The aim is to find the biaxial strain in the (001) plane at which AlGa2BP4 (Pm) has a mean nearest-neighbour distance of 2.1747 Å, to within 0.0020 Å. I use RPBE+D3 in GPAW. Runs are available at -4.5, -3, -1.5 and 0 % and at no other settings.

I start at 0 % and obtain 2.1895 Å. Result so far: too high. It is known that stretching a crystal usually moves its atoms apart, which points to -1.5 %. That run gives 2.1760 Å. This result lies within the tolerance of the target, and I stop after two runs.